Among 10 crystals of four elements, I look for one with an effective hole mass of 4.5 mₑ, allowing 0.1 mₑ either way. Each candidate is calculated separately with r2SCAN in GPAW.

For each candidate, the minimum direct gap is known from earlier calculations and is given here.

| candidate | minimum direct gap (eV) |
|---|---|
| AlGaIn2As4 (P-42m) | 0.8 |
| BeIn2P2S (P-6m2) | 0.8 |
| Zn2AgBO4 (I-42m) | 1.8 |
| Zn3Cd3TeS5 (P3m1) | 0.7 |
| K3NaW2O6 (P-3) | 2.5 |
| Hf4CoIr3Sb4 (P-43m) | 1.3 |
| Sc2AlBiO6 (R3) | 3.2 |
| ScCuSeS (Pmm2) | 1.9 |
| BeCdSeS (P3m1) | 1.6 |
| Zn2Cd4Se3S3 (P3m1) | 1.2 |

Earlier results for crystals of four elements show that those with a larger minimum direct gap mostly have a larger effective hole mass. I use this to guide my choice.

For AlGaIn2As4, the first crystal I calculate, the result is 0.1 mₑ.

That is too low, so I turn to a crystal with a larger minimum direct gap: Sc2AlBiO6, whose minimum direct gap is 3.2 eV. It gives 4.5 mₑ.

With this crystal I have found the one with 4.5 mₑ, after two runs in all.